The question is which of 14 crystals that contain calcium has a shear modulus of 40.8 GPa, within 3.0 GPa. The shear modulus is calculated with PET-OMAD-S in UPET, one candidate at a time. Based on earlier calculations, the candidates have the following volume per atom:

| candidate | structure | volume per atom (Å³) |
|---|---|---|
| Ca3CdHg2 | P-3m1 | 26.00 |
| CaZn2SbN | Pmmm | 17.38 |
| CaMgSi2O6 | R-3 | 11.15 |
| CaMgGe2O6 | R-3 | 12.26 |
| CaMg2N2 | P-3m1 | 13.04 |
| Ca2As5P | Cm | 21.77 |
| CaMg7Ge4 | P-43m | 22.44 |
| CaSnBi2 | P4/mmm | 28.48 |
| CaZnGaPt | R3m | 20.16 |
| Ca2CuO3 | Immm | 12.22 |
| CaLa3 | Cu3Au type | 35.75 |
| Sr3CaZn2W2O12 | P1 | 12.21 |
| CaRh2Si2 | I4/mmm | 16.31 |
| Ca3SbAs | Pmm2 | 35.14 |

For crystals that contain calcium, earlier results suggest that a larger volume per atom usually comes with a lower shear modulus, so the choice follows that trend.

1. First up is CaRh2Si2, which gives 71.9 GPa.
2. Since the result is above the target, I picked Ca3CdHg2, with a larger volume per atom of 26.00 Å³, and got 20.8 GPa.
3. The last two results, joined by a straight line, reach the target at a volume per atom of about 22.21 Å³. So next is CaMg7Ge4, with 22.44 Å³, giving 32.3 GPa.
4. From a linear estimate, the target should be near a volume per atom of 19.81 Å³. Among the remaining crystals, CaZnGaPt (20.16 Å³) is closest and gives 26.5 GPa.
5. Here CaZnGaPt breaks the rule of thumb, moving away from the target, so more than volume per atom matters. With the last result too low, CaZn2SbN follows (volume per atom 17.38 Å³, which is smaller), and it gives 42.7 GPa.

Close enough: this is the crystal that was wanted.